This section finds the pressure at which the density of Mg6Sb3As (R-3m) comes to 3.595 g/cm³, within 0.020 g/cm³, using calculations with SevenNet-0 in SevenNet. Calculations are available only at 0, 1, 2, 3 and 4 GPa.

The search begins at 0 GPa, which gives 3.509 g/cm³. The value found up to this point is too low. Pressure raises the density, so the search moves to 1 GPa, where the result is 3.596 g/cm³. This meets the target of 3.595 g/cm³ within the tolerance, which ends the search.